Which of the crystals of space group Pm that contain germanium has the wanted mean nearest-neighbour distance

The aim is to identify, among 9 crystals of space group Pm that contain germanium, a crystal with a mean nearest-neighbour distance of 2.4982 Å within 0.0300 Å, calculating the mean nearest-neighbour distance of one candidate after another with MACE-MPA-0 in MACE 0.3.16. The candidates are listed below together with their known mean atomic mass.

```
candidate     mean atomic mass (u)
Li4Cd2GeSnS8                 43.77
HfSi3Ge2N8                   37.15
Pd2Pt2SiGe3                 106.12
CoPt3SiGe3                  111.27
CoNi3SiGe3                   60.12
CoPd3SiGe3                   78.02
Pd5PtSiGe2                  100.06
Si2GeSnO8                    31.29
Si2Ge3SnPbC                  76.50
```

Earlier results for crystals of space group Pm that contain germanium point to a tendency for the mean nearest-neighbour distance to be larger when the mean atomic mass is higher, and the search makes use of this.

The search opens with CoNi3SiGe3, for which the result is 2.3334 Å.

The value is too low, which points to a higher mean atomic mass. The next choice, CoPd3SiGe3 at 78.02 u, yields 2.4278 Å.

By a linear estimate from the last two results, the target corresponds to a mean atomic mass near 91.37 u. The closest remaining candidate is Pd5PtSiGe2 (100.06 u), which yields 2.4947 Å.

This result lies within the tolerance, and the crystal is the one sought.